A prescribed mean nearest-neighbour distance for WMo3Se3S5 (Cm) and the biaxial strain in the (100) plane required to reach it

For WMo3Se3S5 (Cm), the biaxial strain in the (100) plane is sought at which the mean nearest-neighbour distance amounts to 2.437 Å, with a tolerance of 0.001 Å. Calculations with PBE+D3(BJ) in the unnamed code serve to find it. The settings open to calculation are restricted to -1.5, -0.75, 0, +0.75 and +1.5 %.

The starting point is 0 %, for which 2.432 Å is found.

The value obtained so far is too low. Since stretching a crystal usually moves its atoms apart, the next run is made at +0.75 %, which gives 2.437 Å.

With this result the target of 2.437 Å is reached within the tolerance, and the search is ended.